Question: which strain along [001] under uniaxial stress brings the transverse strain of GaIn4Sb5 (Imm2) to 0.800 %, within 0.080 %? We use PBE calculations in VASP to find out. Pick the setting from this list: -2.4, -1.2, +1.2 and +2.4 %. Other values cannot be run.

First we calculate at +2.4 %. This gives -0.765 %. The value so far is too low. Since a crystal that is stretched in one direction usually shrinks across it, we move to +1.2 %. It gives -0.391 %.

From the last two runs, a straight line points to about -2.6 %. We use -2.4 %, the nearest available setting. The result is 0.837 %. This is within the tolerance, so the search ends.

The next table shows every run described above, in order.

| strain (%) | transverse strain (%) |
|---|---|
| 2.4 | -0.765 |
| 1.2 | -0.391 |
| -2.4 | 0.837 |